Calculations with PBEsol in VASP were used to establish the pressure at which SiGeSn2 (R3m) attained a maximum zone-centre phonon frequency without LO shift of 371.16 cm⁻¹, with a tolerance of 0.40 cm⁻¹. The grid of settings comprised 0, 0.5, 1 and 1.5 GPa only.

Starting at 0.5 GPa, we obtained 368.41 cm⁻¹. The value was too low. To establish which way to proceed, a second run was carried out at 0 GPa, with the result 364.85 cm⁻¹. According to a linear estimate based on the last two runs, the target lay at about 0.89 GPa. The next run was therefore made at 1 GPa, giving 371.04 cm⁻¹. The value was within the tolerance, and the search was complete after three runs.